**Selection from crystals of space group Cmmm by formation energy**

The aim is to find, among 15 crystals of space group Cmmm, one with a formation energy of −1.71 eV/atom, within 0.10 eV/atom. Candidates are calculated one by one with r2SCAN in VASP.

Previously calculated mean nearest-neighbour distance for each candidate:

```
candidate	mean nearest-neighbour distance (Å)
TaWMo4	2.7247
Zn2PbO4	1.9772
TiSiGe2O8	1.8382
TaVO4	1.9866
HfTaNb2C4	2.2430
Ba4SnPbO8	2.2382
WMo3	2.7331
Al2In2SbAs2P	2.7138
TaBiO4	2.0425
TiSi	2.6291
Al4CuPt2Ir	2.5973
TiNbAl6	2.6982
In3Ni2Au	2.6651
Ta3Ga	2.7749
Lu3NbO7	2.0731
```

Trend from earlier results, limited to crystals of space group Cmmm: larger mean nearest-neighbour distance, mostly higher formation energy. Candidates are picked accordingly.

The first candidate is TaWMo4, with a calculated formation energy of −0.05 eV/atom. To bring the value down, Ba4SnPbO8 is taken next, with a smaller mean nearest-neighbour distance of 2.2382 Å. It gives −2.46 eV/atom. This is too low, so the next candidate has a larger mean nearest-neighbour distance: Al4CuPt2Ir, with 2.5973 Å. It gives −0.83 eV/atom. Since the value is above the target, a candidate with a smaller mean nearest-neighbour distance follows: HfTaNb2C4, at 2.2430 Å. Result: −0.85 eV/atom. After four runs, no match was found. The results so far and the rule that guided the search place the wanted mean nearest-neighbour distance between 2.2382 Å and 2.2430 Å, and no untried candidate falls in that range. The closest result was that of Ba4SnPbO8, at −2.46 eV/atom.